Finding the biaxial strain in the (001) plane that gives Ba2CaMoO6 (Fm-3m) a chosen volume per atom

The aim here is to find the biaxial strain in the (001) plane at which the volume per atom of Ba2CaMoO6 (Fm-3m) reaches 15.456 Å³, to within 0.070 Å³. This was done with calculations using PBE in VASP 6.6.1. The calculations were limited to the settings -3, -1.5, 0, +1.5 and +3 %. Any answer therefore refers to one of these values rather than to a point in between.

The search began with a run at 0 %, giving 15.114 Å³. It is known that stretching a crystal usually gives it more volume. As the result up to this point was too low, this pointed towards +3 %, which gave 15.801 Å³.

A linear estimate based on the last two runs gives about +1.5 %. The nearest available setting is +1.5 %, and there the result is 15.451 Å³. As this falls within the tolerance, no further runs were needed.

For reference, every run is summarised in the following table in the order it was performed.

```
strain (%)  volume per atom (Å³)
0                         15.114
3                         15.801
1.5                       15.451
```